# Finding the biaxial strain in the (0001) plane at which Ga4TeSeS2 (P3m1) reaches a given in-plane stress

For Ga4TeSeS2 (P3m1), the biaxial strain in the (0001) plane is sought at which the in-plane stress comes to 1.262 GPa within 0.200 GPa. The runs use PBE+D3(BJ) in VASP 6.6.1. Calculations are available only at the following settings: -1.6, -0.8, +0.8 and +1.6 %.

The search begins at +1.6 %, with a result of 1.637 GPa. The result is too high, and because more stretching needs more tensile stress, the next setting is -0.8 %. It yields -0.915 GPa. Since the results at -0.8 % and +1.6 % bracket the target, a run at +0.8 % comes next and gives 0.855 GPa. Between the adjacent settings +0.8 % and +1.6 % the result passes through 1.262 GPa, but neither setting gives a value within the tolerance. The best available choice is +1.6 %, at 1.637 GPa. The target would be reached at about +1.22 % on a straight line between the two results.

All runs, in the order performed, are collected in the table below.

```
strain (%)  in-plane stress (GPa)
1.6                         1.637
-0.8                       -0.915
0.8                         0.855
```